We have 12 crystals that contain carbon. We look for one with an elastic constant C12 of 44.9 GPa, within 6.0 GPa. Each candidate is calculated separately with PET-OMat-S, using UPET. Start with what is known. Earlier calculations give the following formation energies for the candidates.

| candidate | structure | formation energy (eV/atom) |
|---|---|---|
| La3AlC | Pm-3m | -0.226 |
| Hf3Fe6Sn2C | P-3m1 | 0.157 |
| Hf2NbCN2 | I4mm | -1.312 |
| Ti4VC5 | R-3m | -0.799 |
| TiWSiC | R3m | -0.357 |
| TiNbAsC | R3m | -0.693 |
| BaV2C2 | P4mm | -0.121 |
| Ta3MoC4 | Pm-3m | -0.441 |
| MgZn3C4N8 | R-3m | -0.239 |
| HfNbC2 | P4/mmm | -0.779 |
| Hf4CN2 | I-4m2 | -1.372 |
| Ge3C | R3m | 0.549 |

What do earlier results tell us? For crystals that contain carbon, the elastic constant C12 is mostly lower when the formation energy is higher. We pick candidates with this in mind.

1. The search begins with Hf4CN2, which gives 125.6 GPa.
2. The value exceeds the target. Next is HfNbC2, with a higher formation energy, namely -0.779 eV/atom. The calculation gives 169.8 GPa.
3. The value for HfNbC2 went away from the target. The formation energy is clearly not the only factor. The search continues. We are too high. A crystal with a higher formation energy should help. Ge3C has 0.549 eV/atom and gives 44.2 GPa.

So this is the crystal we wanted. The search took three runs.